Finding the pressure that gives PbSb2O6 (P-31m) a chosen density

The question is which pressure brings the density of PbSb2O6 (P-31m) to 7.1 g/cm³, within 0.1 g/cm³. Runs with PET-OMat-S in UPET 0.3.1 are used to find it. The available runs cover the settings 0, 3, 6 and 12 GPa. No other setting can be run.

Starting at 0 GPa, the calculation returns 6.6 g/cm³. The last result was too low. The correction follows from the fact that pressure raises the density. The next run was made at 3 GPa. This gave 6.8 g/cm³. A linear estimate puts the target at roughly 7.5 GPa. The nearest setting, 6 GPa, gives 7.0 g/cm³. This value is within the tolerance. The search ends after three runs.

For reference, the following table gathers the runs in their original order.

```
pressure (GPa),density (g/cm³)
0,6.6
3,6.8
6,7.0
```